Using Tersoff in LAMMPS, we search for the biaxial strain in the (0001) plane at which the minimum optical phonon frequency of GaAs (wurtzite) comes to 94.1 cm⁻¹, allowing a deviation of 0.7 cm⁻¹. We can run the calculation only at -2.4, -1.2, 0 and +1.2 %.

The search opens with a run at 0 %. It yields 95.7 cm⁻¹.

The result lies above the target. Since a single run does not show the direction, we try -2.4 % next and obtain 87.9 cm⁻¹.

The runs at -2.4 % and 0 % lie on either side of the target, so -1.2 %, between them, comes next. It returns 92.1 cm⁻¹.

No available setting meets the target of 94.1 cm⁻¹. It lies between the results for the neighbouring settings -1.2 % and 0 %, but both miss the tolerance. The search reports 0 % as the closest, with 95.7 cm⁻¹, and a linear interpolation places the target at about -0.5 %.

The runs discussed so far are summarised in the following table, in chronological order.

```
strain (%)	min. optical phonon at Γ (cm⁻¹)
0	95.7
-2.4	87.9
-1.2	92.1
```